Selecting a crystal from crystals that contain cobalt by its density of states near the Fermi level

Which of 14 crystals that contain cobalt has a density of states near the Fermi level of 0.9 states/eV per atom, to within 0.1 states/eV per atom? To answer this, the density of states near the Fermi level is calculated candidate by candidate with r2SCAN, using the unnamed plane-wave code. As a preliminary step, the crystal structures had been relaxed with PBE, and these structures were then used unchanged.

The table below gives the known mean atomic mass of all candidates.

| candidate | structure | mean atomic mass (u) |
|---|---|---|
| TiCo4Ge | P-6m2 | 59 |
| Co3W | P6_3/mmc | 90 |
| CoNi2Si6 | I4/mmm | 38 |
| FeCoNi | P3m1 | 58 |
| Co2NiSi6 | I4/mmm | 38 |
| Al2Tl2CoAu | R-3m | 120 |
| Co3Ni2Pd2 | R3m | 72 |
| Ti4CrFe2Co | R3m | 52 |
| CoNi2Ru | C2/m | 69 |
| Al2CoRh | P4/mmm | 54 |
| CoPtTe2 | P-3m1 | 127 |
| Zn2Co6BN | P4/mmm | 51 |
| CoNi6Pt | P4/mmm | 76 |
| Co3NiPtSi5 | P4mm | 57 |

The choice of candidate follows a trend seen in earlier results for crystals that contain cobalt: where the mean atomic mass is higher, the density of states near the Fermi level is mostly higher as well.

The search starts with CoNi6Pt, whose density of states near the Fermi level is calculated to be 1.1 states/eV per atom. To bring the value down toward the target, a crystal with a lower mean atomic mass is chosen next: TiCo4Ge, at 59 u, which gives 1.2 states/eV per atom. Contrary to the guiding rule, TiCo4Ge moved the result away from the target, indicating that more than the mean atomic mass is involved. We continue with the remaining candidates. Because the last result is too high, we move to CoNi2Si6, whose mean atomic mass of 38 u is lower. The calculation yields 0.1 states/eV per atom. Because the last result is too low, we move to Co3NiPtSi5, whose mean atomic mass of 57 u is higher. The calculation yields 0.3 states/eV per atom. This is too low, so the next candidate should have a higher mean atomic mass. We choose FeCoNi, whose mean atomic mass is 58 u, and obtain 1.0 states/eV per atom. With this value inside the tolerance, the crystal sought has been found, and the search ends after five runs.